Calculations with PBEsol in GPAW serve to locate the biaxial strain in the (001) plane at which Na3AlSeC (Ima2) reaches a strain normal to the plane of −0.8 %, within 0.2 %. Only the settings -2, -1, +1 and +2 % were available for the runs.

At −2 %, the first run yields 1.8 %.
With the value too high, the choice of the next setting follows from the fact that a crystal that is stretched in a plane usually gets thinner across it. It is +1 %, with a result of −0.9 %.
That result lies close enough to −0.8 %, so no further run is needed.
Between the runs, an interpolation places the setting for exactly −0.8 % near +0.89 %.